Sought: a crystal among 10 crystals that contain yttrium with an effective electron mass of 0.38 mₑ, to within 0.02 mₑ. Calculations use AM05 in VASP, one candidate after another. The structures used here had earlier been relaxed with r2SCAN.

Earlier calculations give the band gap of each candidate, as listed below.

| candidate | structure | band gap (eV) |
|---|---|---|
| YSc3In2N6 | Amm2 | 0.8 |
| PaYO4 | I4_1/amd | 2.9 |
| Y2MgP2Br2 | R3m | 1.2 |
| YSc4GaN6 | Cm | 0.4 |
| LuYO3 | C2/m | 4.1 |
| YTaO4 | P2_1/c | 2.7 |
| La2YAl3O9 | P-3m1 | 3.2 |
| Y2CdP2Br2 | R3m | 0.4 |
| YSc4InN6 | Cm | 0.5 |
| Y2O3 | P-3m1 | 4.1 |

Earlier results for crystals that contain yttrium show that those with a larger band gap mostly have a larger effective electron mass, and this guides the choice.

The search starts with YSc4GaN6, which gives 0.24 mₑ. The value falls short, so the next candidate has a larger band gap: YSc3In2N6 (0.8 eV), giving 0.38 mₑ. This crystal meets the target within the tolerance, which ends the search.